Finding a crystal with a set density among crystals of space group P4/mbm that contain tin

I searched 11 crystals of space group P4/mbm that contain tin for one with a density of 10.606 g/cm³, allowing 0.200 g/cm³ either way. The density of each candidate came from a separate PET-OMat-S calculation in UPET 0.3.1.

Before starting, we already had the mean atomic mass for all candidates, given in the following table.

```
candidate  mean atomic mass (u)
Lu2Pd2Sn                    136
La2Ni2Sn                    103
Li2Sn5                       87
CsSnI3                      126
Sc2Ag2Sn                     85
Pr2SnPb2                    163
Ge2Sn3                      100
Sr2ZrSnO6                    48
Li2Sc2Sn                     45
Sc2Ni2Sn                     65
Sc2Au2Sn                    121
```

Earlier results for crystals of space group P4/mbm that contain tin show that those with a higher mean atomic mass mostly have a higher density. That gives a sensible way to choose which candidate to try. For the first run I took La2Ni2Sn, and the result is 7.577 g/cm³. The value is too low. Going to a higher mean atomic mass leads to Lu2Pd2Sn at 136 u, which gives 10.731 g/cm³. This crystal is the answer, since its result is within the tolerance of the target.